The question here concerns BP (zinc blende): for what share of B replaced by Al is its density equal to 2.475 g/cm³, within 0.030 g/cm³? I address it with PBEsol+D3, as implemented in SIESTA 5.4.2. The available data are limited to the settings 0, 25, 50, 75 and 100 %.

The run at 50 %, with which I began, gives 2.627 g/cm³. As the value is too high and its dependence on the setting is not yet known, I made a second run at 75 %. It gives 2.487 g/cm³. The result falls within the tolerance, and two runs were enough to reach it.